# Finding the biaxial strain in its plane that gives SnSe (single layer) the wanted ionisation energy

At which biaxial strain in its plane does the ionisation energy of SnSe (single layer) reach 4.50 eV, within 0.02 eV? To answer this, we ran LDA calculations in CP2K. Runs exist for 0, +0.75, +1.5 and +2.25 % and for no other settings.

The search begins at 0 %, with a result of 4.39 eV. At the end of the range, the first run gave a value that is too low. That leaves settings on one side only. Next is +1.5 %, which gives 4.61 eV. Going by a straight line through the last two runs, the target should be at about +0.75 %. Running at the nearest setting, +0.75 %, gives 4.50 eV. This is close enough to the target of 4.50 eV, and the search ends after three runs.